## On the thickness of a film with (001) faces required for a prescribed band gap of MgO (rock salt)

At which thickness of a film with (001) faces does the band gap of MgO (rock salt) come to 4.97 eV, within 0.01 eV? This is determined from HSE06@PBE calculations carried out in GPAW. Prior to these calculations, all structures were relaxed with LDA. Calculations can be carried out only at 4.2, 6.2, 8.3 and 10.4 Å.

Starting at 8.3 Å, the calculation returns 5.20 eV.

The value exceeds the target. Since one run does not indicate the direction of change, a second calculation is made at 4.2 Å. It gives 4.98 eV.

Since this is within the tolerance, the search terminates here, having required two runs.